## Finding the strain along [0001] under uniaxial stress that gives Ga5Sb3As2 (R3m) a chosen density

For Ga5Sb3As2 (R3m), the aim is a density of 5.16 g/cm³, within 0.01 g/cm³. The strain along [0001] under uniaxial stress is varied, and each setting is calculated with PBE in VASP 6.6.1. The accessible settings are limited to -3, -1.5, 0, +1.5 and +3 %.

The initial run is made at 0 % and gives 5.22 g/cm³. Because stretching a crystal usually lowers its density, the search can respond to a value that is too high in a definite way. It continues with +1.5 %. That run gives 5.17 g/cm³. The target of 5.16 g/cm³ is thus met within the tolerance. The search ends after two runs.